The question is which of 10 crystals that contain caesium has a mean nearest-neighbour distance of 2.4876 Å, to within 0.0400 Å. We answer it with PET-MAD-S 1.6 calculations in UPET 0.3.1, one candidate at a time.

For every candidate, the mean atomic mass is already known and appears in the following table.

```
candidate  structure  mean atomic mass (u)
Cs3KSe6           Cm                  91.2
CsPbCl2F        Cmmm                  86.0
CsRbCl2         R-3m                  72.3
Cs3Tl2Cl5     P4/mmm                  98.5
Cs2BrF        P4/mmm                  91.2
CsTi2PC         P4mm                  54.3
Cs2Na2TeS       P4mm                  78.6
Cs2SiS4         C2/m                  60.3
CsPbCl3         Pnma                  89.3
CsNaSe        P4/nmm                  78.3
```

Earlier results for crystals that contain caesium show that those with a higher mean atomic mass mostly have a larger mean nearest-neighbour distance, and this trend guides the choice among the candidates.

The first candidate, CsPbCl3, gives 2.9720 Å.

To bring the value down, we select CsRbCl2, whose mean atomic mass of 72.3 u is lower, and obtain 3.3648 Å.

Contrary to the rule of thumb, CsRbCl2 lands further from the target, which shows that mean atomic mass is not all that counts. The search goes on. Being above the target, this points to a crystal with a lower mean atomic mass, and CsTi2PC, at 54.3 u, yields 2.4100 Å.

The straight line through the last two results meets the target at a mean atomic mass of about 55.8 u, so Cs2SiS4, with 60.3 u, comes next. It gives 2.5025 Å.

The result identifies this crystal as the one sought.